**Search over biaxial strain in the (110) plane for a target minimum direct gap in K3As (Fm-3m)**

The objective was a minimum direct gap of 0.607 eV (tolerance 0.010 eV) for K3As (Fm-3m), adjusted through the biaxial strain in the (110) plane. Runs were done in VASP with PBEsol. The available runs covered -1, 0, +1 and +2 %, and nothing in between or beyond.

The search started at 0 %, which gave 0.678 eV. The result exceeded the target, and a single run did not show which way to go. A second run at +2 % gave 0.529 eV.

The last two runs, joined by a straight line, indicated about +1.0 %. At +1 %, the closest available, the result was 0.602 eV. The result met the target of 0.607 eV within the tolerance, so no further runs were made.